## Search over share of S replaced by Se for the lattice parameter c of Mg2GaAgS4 (Pmn2_1)

The question was at which share of S replaced by Se the lattice parameter c of Mg2GaAgS4 (Pmn2_1) reached 6.7840 Å, within 0.0200 Å. It was answered with PET-MAD-S 1.6 calculations in UPET 0.3.1. Runs were available for 0, 37.5, 50, 87.5 and 100 %, and only for these.

At 37.5 %, the starting point, the result was 6.6070 Å. A second run was made at 0 %, because the value was too low and one run did not show the direction. This run gave 6.5030 Å. The last step went the wrong way, so 50 %, on the other side, was run next. It gave 6.6573 Å. A linear estimate from the last two runs put the target at about 91 %. The run was made at 87.5 %, the closest setting available, and gave 6.7791 Å. This lay close enough to 6.7840 Å, and the search was ended after four runs.